## SrHfFe2O6 (R3): band gap against biaxial strain in the (0001) plane

Which biaxial strain in the (0001) plane gives SrHfFe2O6 (R3) a band gap of 1.831 eV, within 0.005 eV? This is found by calculation, with r2SCAN in VASP. The choice is restricted to 0, +1, +2 and +3 %.

Starting at +3 %, the value comes out at 1.864 eV. The first run used the setting at one end of the range, and its value was too high. Only settings on one side remain, so +2 % is next. It gives 1.859 eV.

The step was in the right direction but fell short. A run at 0 % gives 1.764 eV. A straight line through the last two runs reaches the target at about +1.4 %. The nearest available setting, +1 %, gives 1.831 eV. This is close enough, and the search ends.